## A target maximum zone-centre phonon frequency without LO shift among crystals of space group P-6m2

Which of 15 crystals of space group P-6m2 has a maximum zone-centre phonon frequency without LO shift of 662.2 cm⁻¹, within 20.0 cm⁻¹? The maximum zone-centre phonon frequency without LO shift is calculated for one candidate at a time with PET-OMat-S in UPET 0.3.1.

Before choosing, we collect what is already known. Earlier calculations provide the bulk modulus for each candidate:

| candidate | bulk modulus (GPa) |
|---|---|
| Al5Co3Rh2 | 107 |
| Cr4AlSnC2 | 142 |
| ZrVC2 | 190 |
| Cr2BiSb | 68 |
| Co2PI | 99 |
| AlGaIn2O6 | 174 |
| Ta4WN5 | 343 |
| La2Co2I | 51 |
| HfTaC2 | 218 |
| TaV2N3 | 338 |
| Cd3Ge3B2C2 | 84 |
| Li6CS | 39 |
| Fe11Ni | 163 |
| TiMo2N3 | 310 |
| ScV2IN2 | 112 |

To decide which candidate to try, we use what is known about crystals of space group P-6m2. Earlier results show that those with a higher bulk modulus mostly have a higher maximum zone-centre phonon frequency without LO shift. We start with ScV2IN2, which gives 492.7 cm⁻¹. The value is short of the target, so a crystal with a higher bulk modulus comes next. For HfTaC2, with 218 GPa, the result is 648.5 cm⁻¹. The result lies within the tolerance around the target, which makes this crystal the answer to the search.